## Selecting a crystal by minimum direct gap from among crystals of four elements

Target: a minimum direct gap of 2.42 eV, within 0.10 eV, among 9 crystals of four elements. Candidates are calculated sequentially with r2SCAN+rVV10 in the unnamed plane-wave code. Each candidate's volume per atom has already been calculated. The values are summarised in the table below.

```
candidate   structure  volume per atom (Å³)
ZrHf2Pb3O9       Pmm2                  14.3
Ca2ZrTiO6        I4/m                  12.1
ZrTi2Pb3O9       Cmmm                  12.9
MgGe2SnO5        P3m1                  14.8
Ba2CaTi3O9      P-3m1                  12.2
As4Te4SeS        P2/m                  26.1
CdMoTeO6      P-42_1m                  13.8
La2HfPbO6         R-3                  15.9
LaBiSe2O       P4/nmm                  24.9
```

The choice of candidate is guided by earlier results for crystals of four elements: in these, the volume per atom and minimum direct gap mostly move in opposite directions, so a larger volume per atom points to a smaller minimum direct gap. First, MgGe2SnO5 is calculated, giving 0.60 eV. The result lies below the target. We therefore move to a smaller volume per atom and try Ca2ZrTiO6 (12.1 Å³), which gives 3.37 eV. Drawing a straight line through the two most recent results points to a volume per atom near 13.0 Å³. We therefore try ZrTi2Pb3O9 (12.9 Å³) and obtain 2.47 eV. The value is close enough to 2.42 eV, so this is the crystal required.